**The share of In replaced by Al at which GaIn3P4 (P-43m) reaches a target volume per atom**

The task: find the share of In replaced by Al at which GaIn3P4 (P-43m) has a volume per atom of 22.1 Å³, to within 0.2 Å³. We compute with PBE in Quantum ESPRESSO 7.5. Only 0, 33.3, 66.7 and 100 % are available as settings for the runs.

We begin with 100 %. The result is 20.9 Å³. The run at the extreme setting returns a value below the target. This leaves settings on one side only, and the next candidate there is 66.7 %. It yields 22.1 Å³. The result meets the target 22.1 Å³ within the tolerance, and we stop here after two runs.